Finding the biaxial strain in the (100) plane that gives WMoSeS3 (Cm) a target effective hole mass

The target is an effective hole mass of 0.803 mₑ (within 0.010 mₑ) for WMoSeS3 (Cm). Calculations with PBE+D3(BJ) in VASP locate the required biaxial strain in the (100) plane. Within this study, simulations are restricted to -3, -2, -1 and 0 %.

Starting from 0 %, the result is 0.752 mₑ.

With the first run at an extreme setting falling short of the target, the search continues only toward the remaining side. At -2 %, the value is 0.873 mₑ.

Next comes -1 %, the setting closest to the linear estimate of about -0.8 %. It gives 0.803 mₑ.

The result agrees with the target of 0.803 mₑ within the tolerance, and the search is complete.